# Finding the pressure that gives Zr2Hf3O10 (R-3m) the mean nearest-neighbour distance we want

We run VASP 6.6.1 with PBEsol on Zr2Hf3O10 (R-3m) and change the pressure until the mean nearest-neighbour distance lands on 2.143 Å, within 0.002 Å. We can only run calculations at 0, 4, 8, 12 and 16 GPa, so those are the settings we have to work with.

Running first at 16 GPa, we get 2.136 Å. Right now we are too low. Here the physics helps: pressure usually brings the atoms closer together. That points us to 12 GPa, which gives 2.144 Å. This one lands close enough to 2.143 Å, inside the tolerance, and the search ends. We can interpolate between the runs to find where exactly 2.143 Å falls: at about 12.50 GPa.